At which biaxial strain in the (010) plane does the effective electron mass of BaTiO3 (Amm2) reach 0.727 mₑ, within 0.005 mₑ? Calculations with LDA in GPAW answer this. The geometries used here were relaxed with PBEsol first. Runs are possible only at -1.5, -0.75, 0, +0.75 and +1.5 %.

We start at 0 %. The result is 0.672 mₑ. The value is below the target. The direction is not yet known, so a second run follows at +1.5 %. It gives 0.730 mₑ. That is within the tolerance. The search ends at +1.5 %, with 0.730 mₑ, after two runs. Exactly 0.727 mₑ would fall at about +1.422 %, interpolated between the runs.